**Identification of a crystal with a given electronic permittivity among crystals that contain zinc**

This section searches 9 crystals that contain zinc for an electronic permittivity of 3.46 within 0.10, calculating one candidate at a time with r2SCAN in the unnamed plane-wave code. Before these calculations, the structures were relaxed with PBEsol.

Earlier calculations provide the band gap for all candidates. These values are collected below.

| candidate | band gap (eV) |
|---|---|
| MgZnSe2 (P-4m2) | 2.464 |
| Mg3ZnO4 (Cmmm) | 4.198 |
| MgZnTe2 (P-4m2) | 2.157 |
| Zn2CdSe2S (P3m1) | 1.756 |
| K4ZnP2 (R-3m) | 1.396 |
| MgZnO2 (R-3m) | 3.358 |
| Zn2SeS (P3m1) | 2.118 |
| MgZnS2 (P-4m2) | 3.273 |
| Zn2SeS (P-4m2) | 2.234 |

The selection relies on a trend found earlier for crystals that contain zinc: a larger band gap mostly accompanies a lower electronic permittivity. The first candidate is Zn2SeS (P3m1), whose electronic permittivity comes out as 5.88. Since the value is too high, the search moves to a larger band gap and takes Mg3ZnO4 (4.198 eV), which yields 3.35. This is too low, so a crystal with a smaller band gap is taken next: MgZnO2 (R-3m), with a band gap of 3.358 eV. It gives 3.72. No match was found. The band gap of the wanted crystal should fall between 3.358 eV and 4.198 eV, judging by the results so far and the guiding rule, and no candidate left untried lies in that interval. Among the crystals computed in three runs, Mg3ZnO4 came closest, with 3.35.